At what number of layers does the band gap of GaInSe2 (P-3m1) equal 0.954 eV to within 0.050 eV? This is determined by PBEsol+D3(BJ) calculations in GPAW. All calculations use structures previously relaxed with PBE+D3(BJ). Calculations are available only at the following settings: 1, 2, 3 and 4 layers.

At 3 layers the calculation yields 0.755 eV.

The value falls short of the target, and the direction of the dependence is not yet known. A second run at 1 layer gives 1.558 eV.

Bracket: 1 layer to 3 layers. Next run at 2 layers: 0.985 eV.

The result lies within the tolerance, so the search ends here.